Exercise: which of 11 crystals that contain aluminium has an elastic constant C12 of 89 GPa, within 4 GPa? The elastic constant C12 is calculated one candidate at a time with MACE-MPA-0 in MACE. Earlier calculations give the following values of volume per atom for the candidates.

```
candidate	volume per atom (Å³)
ScTi4AlN2 (P-6m2)	14.2
AlCoCuRh (F-43m)	12.6
Al5Co (P4/mmm)	14.7
Al3SbP2 (P3m1)	23.2
AlIn2Sb3 (I-4m2)	33.8
NbAl10W (P312)	15.4
AlCoCuRu (F-43m)	12.7
Ti3AlC (Pm-3m)	14.3
La3Al2RuO9 (P4/mmm)	11.6
AlCuAg2 (P4/mmm)	15.6
AlB2Sb2As (P3m1)	20.1
```

In earlier results for crystals that contain aluminium, crystals with a larger volume per atom mostly have a lower elastic constant C12. This rule, which applies to crystals that contain aluminium, directs the search.

The first candidate is La3Al2RuO9. Its elastic constant C12 comes out as 152 GPa. The result exceeds the target. We therefore choose AlB2Sb2As, whose volume per atom is larger (20.1 Å³), and obtain 72 GPa. The result is below target, so a smaller volume per atom is called for. NbAl10W has 15.4 Å³ and comes out at 92 GPa. This crystal is the one sought, and the search ends.